### Finding the biaxial strain in the (110) plane that gives KMgP (P4/nmm) its wanted mean nearest-neighbour distance

This search targets a mean nearest-neighbour distance of 2.8182 Å, within 0.0040 Å, for KMgP (P4/nmm). The variable is the biaxial strain in the (110) plane, and PBEsol calculations in the unnamed code supply each value. We restrict the runs to -4.5, -3, -1.5 and 0 %, and no intermediate settings are computed.

We begin at -1.5 % and obtain 2.8508 Å. The value so far is too high. Since stretching a crystal usually moves its atoms apart, the search moves to -4.5 %, which gives 2.7872 Å. A linear estimate places the target at about -3.0 %. Taking the nearest available setting, -3 %, we obtain 2.8183 Å. The value now falls within the tolerance, which ends the search after three runs.

All of these runs appear in the following table, in the order in which they were carried out.

| strain (%) | mean nearest-neighbour distance (Å) |
|---|---|
| -1.5 | 2.8508 |
| -4.5 | 2.7872 |
| -3 | 2.8183 |